### Target mean nearest-neighbour distance of SiO2 (P4_12_12): search over thickness of a film with (001) faces

The thickness of a film with (001) faces at which the mean nearest-neighbour distance of SiO2 (P4_12_12) comes to 1.6111 Å, within 0.0010 Å, is sought. Calculations were performed with PBE in GPAW. No settings other than 5.3, 7.1, 8.8 and 10.6 Å were considered in the calculations.

First, a run at 8.8 Å is performed, giving 1.6066 Å.

The result lies below the target. To find the direction, a second run is performed at 5.3 Å, which yields 1.5873 Å.

Since the last step was in the wrong direction, the next run is made at 10.6 Å, on the opposite side. It yields 1.6108 Å.

The target 1.6111 Å is thereby reached within the tolerance, and no further runs were made.